I wanted to find the strain along [100] under uniaxial stress at which the volume per atom of Ba3Ti2SnO9 (Cmmm) reaches 13.48 Å³, within 0.02 Å³, using SevenNet-0 calculations in SevenNet 0.13.0. Only the settings -2.4, -1.2, 0, +1.2 and +2.4 % are open to me for calculations.

Starting point: 0 %, result 13.64 Å³.

So far the result is too high. It is known that stretching a crystal usually gives it more volume. On that basis I continued with −1.2 %, which gave 13.56 Å³.

From a straight line through the last two runs I expected the target near −2.4 %. The run at −2.4 %, the nearest setting, gave 13.48 Å³.

The result lies within the tolerance of the target, so no further runs are needed.